### Biaxial strain in the (10-10) plane required for a target density in CdTe (wurtzite)

This search finds the biaxial strain in the (10-10) plane for which CdTe (wurtzite) reaches a density of 5.74 g/cm³, with a tolerance of 0.01 g/cm³. Runs use PBEsol in Quantum ESPRESSO 7.5. Runs are possible only at 0, +1, +2 and +3 %.

Starting at 0 % gives 5.80 g/cm³. Stretching a crystal usually lowers its density. As the value is too high, +1 % is the next setting to try. It gives 5.74 g/cm³. The target is met within the tolerance, which ends the search.